**Searching crystals of space group P-43m for a target formation energy**

Which of 8 crystals of space group P-43m had a formation energy of -0.35 eV/atom, within 0.05 eV/atom? To find out, we calculated the formation energy of one candidate at a time, using r2SCAN+D4 in the unnamed plane-wave code.

We already had the mean atomic mass of all candidates, as shown in the table below.

```
candidate  mean atomic mass (u)
Cu3AsS4                   49.23
Be4SO3                    14.51
Cu3AsSe4                  72.68
Be4S3O                    18.53
Cu3AgBr4                  77.27
CuAg3Br4                  88.35
In4Sb3As                 112.44
In4SbAs3                 100.73
```

Our choice was guided by earlier results for crystals of space group P-43m. In those, a higher mean atomic mass had mostly come with a higher formation energy.

1. We started with Cu3AgBr4. Its formation energy was -0.45 eV/atom.
2. The last value was too low, so we looked for a higher mean atomic mass. With 88.35 u, CuAg3Br4 fit, and it gave -0.50 eV/atom.
3. The calculation for CuAg3Br4 moved away from the target. This went against the rule of thumb, so the mean atomic mass did not tell the whole story. The search continued. Since the value was too low, the next candidate needed a higher mean atomic mass. We took In4SbAs3 (100.73 u), which gave -0.32 eV/atom.

That was close enough, and we had found the crystal we were after.